Selection from crystals of space group R3 by band gap

Which of 11 crystals of space group R3 has a band gap of 1.57 eV, within 0.20 eV? We calculate the band gap one candidate at a time with PBEsol in CP2K. Prior relaxation of the structures used PBE. The mean atomic mass of each candidate is already known and listed below.

| candidate | mean atomic mass (u) |
|---|---|
| Mg2ZrSiO6 | 26.4 |
| La2TiBiO6 | 63.1 |
| Mg2HfSiO6 | 35.1 |
| Mg2TiSiO6 | 22.1 |
| MgZnSn2O6 | 42.3 |
| Mg2SiSnO6 | 29.1 |
| MgTi2CdO6 | 32.8 |
| AlRuBi2O6 | 64.2 |
| Li2VOsO6 | 35.1 |
| MgZn3Cd2O6 | 45.1 |
| ZrTiMn2O6 | 34.5 |

Prior data on crystals of space group R3 link a higher mean atomic mass with a smaller band gap in most cases. This relation directs the search.

For Mg2SiSnO6, the first candidate, the band gap comes out as 3.28 eV. The value is too high. Next comes MgZnSn2O6, with a higher mean atomic mass of 42.3 u, giving 1.68 eV. This is the crystal sought, and the search ends after two runs.